The task: find, among 11 crystals of space group I-4m2, a crystal whose band gap is 3.78 eV within 0.10 eV. We run HSE06 in VASP, one candidate at a time.

We already have the volume per atom for all candidates from earlier calculations. Here they are.

| candidate | volume per atom (Å³) |
|---|---|
| Al4GaAs3P2 | 21.82 |
| TiGeO4 | 10.92 |
| Al2InSb3 | 31.13 |
| KLiZnTe2 | 29.00 |
| KLiHgTe2 | 31.46 |
| Ga2In3P5 | 23.46 |
| In2CuBiSe2 | 29.00 |
| Sc2AgAsSe2 | 28.02 |
| ZrTiO4 | 12.77 |
| KLiMgTe2 | 31.11 |
| ZrHfSiGeO8 | 11.18 |

For crystals of space group I-4m2, earlier results point to a pattern: when the volume per atom is larger, the band gap is mostly smaller. We choose candidates with that in mind.

Starting with KLiMgTe2, we get 3.00 eV. Too low, which points to a smaller volume per atom. Sc2AgAsSe2, at 28.02 Å³, gives 1.93 eV. Against the rule of thumb, Sc2AgAsSe2 landed further from the target. The volume per atom clearly is not the whole story, so we keep going. Since that is too low, we choose Al4GaAs3P2, with a smaller volume per atom of 21.82 Å³, and obtain 2.17 eV. Too low. We move to a smaller volume per atom and take ZrTiO4, with 12.77 Å³, which gives 3.80 eV. The search ends with ZrTiO4 at 3.80 eV, after four runs.